Identification of a crystal with a given effective electron mass from among crystals that contain sulfur

Using PBE+D4 in CP2K 2026.2, the effective electron mass is calculated for one candidate after another, in order to find which of 9 crystals that contain sulfur reaches 0.086 mₑ within 0.010 mₑ. The geometries used here come from a relaxation carried out beforehand with PBE+D3(BJ). The values of band gap from earlier calculations are collected in the following table.

| candidate | structure | band gap (eV) |
|---|---|---|
| As4Se3S3 | Cm | 0.75 |
| In3Se2S | Cm | 0.42 |
| BiSbS2Br2 | Pmn2_1 | 1.68 |
| GaIn3Se3S | P3m1 | 0.46 |
| Sb2SeSI2 | Pmn2_1 | 1.39 |
| BiSb3S4Br4 | Pm | 1.57 |
| GaInSeS | R3m | 0.55 |
| Ga3InSe2S2 | P3m1 | 0.93 |
| Bi3SbS4Br4 | Pm | 1.72 |

Among crystals that contain sulfur, a larger band gap has in earlier results mostly gone with a larger effective electron mass, and the search is guided accordingly.

The first crystal calculated is GaInSeS, with a result of 0.126 mₑ. The result lies above the target. The next choice is therefore In3Se2S, whose band gap of 0.42 eV is smaller. Its result is 0.085 mₑ. This crystal therefore satisfies the condition, and the search ends after two runs.